Which biaxial strain in the (001) plane brings the volume per atom of MgZn4CdO6 (P2/m) to a set value

For MgZn4CdO6 (P2/m), the volume per atom is to be brought to 10.141 Å³, within 0.020 Å³, by choosing the biaxial strain in the (001) plane. Calculations with PBEsol in VASP at different settings settle the question. Calculations are available only at -1.6, -0.8, 0, +0.8 and +1.6 %, so the answer has to be chosen from among these settings.

At 0 %, the first run gives a value of 10.275 Å³.

We know that stretching a crystal usually gives it more volume. With the value so far too high, this tells us to continue with -1.6 %, and that run yields 10.086 Å³.

The linear estimate from the last two runs is about -1.13 %, so the next run is at the nearest available setting, -0.8 %. It gives 10.181 Å³.

The search therefore stops without success. The results for -1.6 % and -0.8 %, two neighbouring settings, enclose 10.141 Å³, but neither is within the tolerance. We report -0.8 % as the closest, with 10.181 Å³, and note that a straight line between the two results reaches the target at about -1.14 %.